# The mean nearest-neighbour distance of Al2Ga3As5 (I-4m2) as a function of biaxial strain in the (001) plane, with a search for a target value

The question is which biaxial strain in the (001) plane brings the mean nearest-neighbour distance of Al2Ga3As5 (I-4m2) to 2.4723 Å within 0.0020 Å. I calculate this with PET-MAD-S 1.6 in UPET. My calculations cover -2, -1, 0, +1 and +2 % and nothing else.

Starting at −1 %, I get 2.4470 Å. The value so far is too low. Since stretching a crystal usually moves its atoms apart, I moved to +1 %, which gave 2.4643 Å. A straight line through the last two runs reaches the target at about +1.9 %. The nearest available setting is +2 %, which gives 2.4732 Å. It meets the target of 2.4723 Å within the tolerance, so I made no further runs.